**Which of the crystals of space group R3m reaches a chosen bulk modulus**

This section searches 11 crystals of space group R3m for a bulk modulus of 38.7 GPa, with a tolerance of 8.0 GPa. We compute the bulk modulus of one candidate after another with PET-OMAD-S in UPET.

Earlier calculations give the volume per atom of each candidate, as the following table lists.

```
candidate,volume per atom (Å³)
SnPb6Te6Se,32.353
Ga2CS,15.779
GaBP2,15.547
B5SbAs2P2,13.583
TaVMo2C4,10.033
GaBAs2,17.962
GaBN2,8.568
ZnCd2HgSe2S2,25.083
AlGa3InN5,11.991
Mg2Sn2As3,22.856
Al2Ga3Sb4As,27.602
```

The choice of the next candidate follows a trend seen in earlier results for crystals of space group R3m: a larger volume per atom mostly comes with a lower bulk modulus.

We take Ga2CS first and obtain a bulk modulus of 91.2 GPa.

The value lies above the target. We therefore choose GaBAs2, with a larger volume per atom of 17.962 Å³, and obtain 87.8 GPa.

We are above the target and move to Mg2Sn2As3, whose volume per atom of 22.856 Å³ is larger. This gives 45.3 GPa.

The result meets the target of 38.7 GPa, so this crystal is the one sought.